The target is an in-plane stress of -10.46 GPa for TaWMoN3 (R3), with a tolerance of 1.00 GPa. We vary the biaxial strain in the (0001) plane and calculate each setting with PBE in the unnamed code. Only the settings -1.5, -0.75, +0.75 and +1.5 % can be computed, and the search is restricted to these values.

A first run at +0.75 % yields 4.86 GPa. The result so far is too high, and more stretching needs more tensile stress. On that basis the search continues with -1.5 %, which returns -10.71 GPa. Since this is within the tolerance, we stop here.